**Finding the biaxial strain in the (0001) plane that gives W4Te3Se5 (P3m1) the wanted mean nearest-neighbour distance**

Goal: find the biaxial strain in the (0001) plane at which W4Te3Se5 (P3m1) has a mean nearest-neighbour distance of 2.6001 Å, give or take 0.0009 Å. Method: PET-OMat-S+D3(BJ) in UPET 0.3.1. The settings we could run are -1, 0, +1 and +2 %. Nothing in between was computed.

The first calculation, at 0 %, gives 2.5881 Å. The value so far is too low. Since stretching a crystal usually moves its atoms apart, the next run goes to +2 %, which gives 2.6006 Å. That meets the target of 2.6001 Å within the tolerance. The search is finished.